We search 14 films with (0001) faces that contain oxygen for a band gap of 3.468 eV within 0.100 eV, computing one candidate at a time with PBE in GPAW. For each candidate we already know the mean nearest-neighbour distance from previous calculations, as the table shows.

| candidate | crystal structure | film | mean nearest-neighbour distance (Å) |
|---|---|---|---|
| Cu6Ag2SO3(0001) | – | 12 Å, S at the surface | 1.9690 |
| K2O(0001) | P-3 | 18.1 Å | 2.6228 |
| MgSiO3(0001) | R-3 | 9.1 Å | 1.8291 |
| SiO2(0001) | P3_221 | 7.3 Å | 1.6014 |
| Rh2O3(0001) | R-3c | 9.4 Å | 1.9980 |
| InCu3O2(0001) | R-3m | 6.5 Å | 1.9449 |
| Si2SO3(0001) | – | 7 Å, S at the surface | 1.6873 |
| Si2SeO3(0001) | – | 7 Å, Se at the surface | 1.7112 |
| GeO2(0001) | P3_121 | 11.6 Å | 1.7707 |
| Cu6Ag2SeO3(0001) | – | 12 Å, Se at the surface | 1.9813 |
| In2O3(0001) | R-3c | 4.9 Å | 2.0471 |
| Cu3AgO2(0001) | – | 12 Å, O at the surface | 1.9301 |
| Ti2O3(0001) | R-3c | 7.0 Å | 1.9300 |
| Fe2O3(0001) | R-3c | 8.9 Å | 1.8880 |

Among films with (0001) faces that contain oxygen, those with a larger mean nearest-neighbour distance mostly have a smaller band gap in earlier results, and this guides our choice.

The search begins with Fe2O3(0001). The calculation yields a band gap of 0.000 eV. That is too low, so the next candidate has a smaller mean nearest-neighbour distance: Si2SO3(0001), with 1.6873 Å. It gives 2.826 eV. A linear estimate from the last two results points to a mean nearest-neighbour distance near 1.6417 Å. The closest remaining candidate is SiO2(0001) (1.6014 Å), which yields 3.482 eV. That matches the target of 3.468 eV, and the search ends after three runs.